For SiSn (C2/m), the question is which share of Sn replaced by Ge gives a volume per atom of 23.89 Å³ within 0.30 Å³. Each run is a PBEsol calculation in VASP. The answer is limited to the computed settings, which are 0, 25, 50, 75 and 100 %.

First run: 75 %, giving 22.59 Å³.

This is too low, and one run does not show which way to go, so a second run is made at 50 %. It gives 23.96 Å³.

The result meets the target of 23.89 Å³ within the tolerance. The search is complete.